Our goal here is a density of 2.868 g/cm³ for ZrSi2O6 (C2), within 0.007 g/cm³. We vary the strain along [010] under uniaxial stress and calculate each setting with PET-MAD-S 1.6 in UPET 0.3.1. We can only run calculations at 0, +1.2, +2.4 and +3.6 %, so those are the settings we have to work with.

We start at +2.4 % and get 2.818 g/cm³. Right now we are too low. Here the physics helps: stretching a crystal usually lowers its density. That points us to 0 %, which gives 2.886 g/cm³.

We now have the target between 0 % and +2.4 %, so the next run is at +1.2 %. It gives 2.852 g/cm³. Between 0 % and +1.2 % there is no other setting, and the target of 2.868 g/cm³ lies between their results. Neither is within the tolerance, so we report the closer one, +1.2 %, with 2.852 g/cm³. Linear interpolation puts the target at about +0.6 %.